# Mean nearest-neighbour distance search among crystals that contain germanium

Candidates: 10 crystals that contain germanium. Target mean nearest-neighbour distance 2.5042 Å ± 0.0200 Å. One calculation per candidate, rev-vdW-DF2, VASP. Mean atomic mass of each candidate, already known:

```
candidate            mean atomic mass (u)
TiGeO3 (R-3)                         33.7
GeSb2Te3Se (R3m)                    111.1
ZnGeSeS (P-6m2)                      62.3
GeSnI2Br2 (R3m)                     100.8
GeSnSe2 (P4mm)                       87.3
Al2Ge2Te5 (P-3m1)                    93.0
Ge2Bi4Te5Se3 (R3m)                  132.6
CdGeSe2 (R3m)                        85.7
Ge4Sb3Br3 (P2_1/m)                   89.6
In2GeBi2Se7 (P-3m1)                 106.1
```

Earlier results for crystals that contain germanium show that a higher mean atomic mass mostly goes with a larger mean nearest-neighbour distance. This guides the choice of candidates here.

GeSnI2Br2 first. Result 2.9933 Å.

Above target, so lower mean atomic mass next: ZnGeSeS, mean atomic mass 62.3 u, gives 2.4336 Å.

Below target, so higher mean atomic mass next: CdGeSe2, mean atomic mass 85.7 u, gives 2.6080 Å.

Search closed without a match. From the results so far and the rule guiding the search, the wanted crystal should have a mean atomic mass between 62.3 u and 85.7 u. None of the untried candidates falls in that range. Closest result: ZnGeSeS, at 2.4336 Å. Stopped after three runs.